Which of the 8 crystals of the ReO3 type has an elastic constant C11 of 611 GPa, give or take 20 GPa? I checked one candidate at a time with PET-OMAD-S calculations in UPET.

From calculations done before, the mean nearest-neighbour distance of each candidate is as follows:

| candidate | mean nearest-neighbour distance (Å) |
|---|---|
| ScF3 | 2.012 |
| WSe3 | 2.442 |
| ReO3 | 1.874 |
| WS3 | 2.320 |
| WO3 | 1.903 |
| YF3 | 2.167 |
| OsO3 | 1.864 |
| MoO3 | 1.896 |

For crystals of the ReO3 type, previous results suggest that the mean nearest-neighbour distance and the elastic constant C11 mostly move in opposite directions. Candidates with a larger mean nearest-neighbour distance should therefore have a lower elastic constant C11, and I chose on that basis.

Starting with ReO3, I got an elastic constant C11 of 642 GPa. That is too high, so the next candidate needed a larger mean nearest-neighbour distance: WO3, with 1.903 Å. It gave 614 GPa. This one fits, and the search ended after two runs.